## Screening crystals that contain calcium for a target longitudinal speed of sound

The aim is to find which of 12 crystals that contain calcium has a longitudinal speed of sound of 8.553 km/s, within 0.200 km/s. The longitudinal speed of sound is calculated with PET-OMat-S+D3(BJ) in UPET, one candidate at a time. Each candidate's mean atomic mass is already available, as listed below.

```
candidate             structure  mean atomic mass (u)
CaLiH3         cubic perovskite                 10.01
CaLiSb                   P4/nmm                 56.26
BaCa2AsP                   P4mm                 64.68
Sr2CaGa3Sn3H3                R3                 65.30
Ca6SeS5                   P-62m                 39.98
Ca2Mg4Se3S3                P2/m                 42.54
CaTe2                      Pa-3                 98.43
Ca3BiCl3                  Pm-3m                 62.22
CaMg2Se3                  P-3m1                 54.27
Ca6GeO8                   Fm-3m                 29.41
CaSc2Te2Se2                P2/m                 77.59
CaH2                   fluorite                 14.03
```

For crystals that contain calcium, earlier results show that a higher mean atomic mass mostly goes with a lower longitudinal speed of sound, and the choice of candidates follows this.

The longitudinal speed of sound of CaH2, the first candidate, comes out as 7.496 km/s. The value is below the target. A candidate with a lower mean atomic mass, CaLiH3 at 10.01 u, gives 8.459 km/s. This lies within tolerance, so this crystal is the one sought.